The aim here is to find the biaxial strain in its plane at which W2Mo2SeS7 (single layer) has a minimum direct gap of 1.480 eV, give or take 0.009 eV, using calculations with PBE in CP2K. The choice is limited, as the calculations can be carried out only at 0, +0.5, +1 and +2 %.

We begin at 0 %, which yields 1.663 eV. The search began at an extreme setting, and the result came out too high. That leaves settings on one side only. Trying +0.5 % next gives 1.617 eV. A straight line through the last two runs reaches the target at about +1.99 %. The nearest available setting is +2 %, which gives 1.474 eV. The result is within the tolerance, so the search finishes after three runs.